## Dependence of the minimum direct gap of Al2Ga2AsP3 (Cm) on strain along [001] under uniaxial stress

For Al2Ga2AsP3 (Cm), the strain along [001] under uniaxial stress that gives a minimum direct gap of 1.093 eV within 0.007 eV is determined with PBE, using VASP. Runs are restricted to 0, +0.5, +1 and +1.5 %.

The first run, at 0 %, gives 1.228 eV. The first run was made at one end of the available settings, and its value was too high. Only settings on one side remain, so +1 % was run next. It gave 1.140 eV. A linear estimate from the last two runs places the target at about +1.53 %. The run is made at +1.5 %, the nearest available setting, and gives 1.093 eV. The target of 1.093 eV is thereby met within the tolerance. No further runs are needed.

A complete list of the runs, in the order in which they were carried out, is given below.

| strain (%) | minimum direct gap (eV) |
|---|---|
| 0 | 1.228 |
| 1 | 1.140 |
| 1.5 | 1.093 |